The question was at which thickness of a film with (001) faces the electron affinity of RbBH4 (F-43m) comes to 0.91 eV, within 0.01 eV. I answered it by calculations with PBE in GPAW. Please keep in mind that the runs are restricted to 7, 10.4, 13.9 and 17.4 Å.

The first run, at 10.4 Å, gave 0.93 eV.
Since the value was too high and the direction was not yet known, I made a second run at 7 Å, obtaining 0.98 eV.
The direction was wrong. A run on the other side, at 13.9 Å, gave 0.91 eV.
With this result the target is met within the tolerance, after three runs.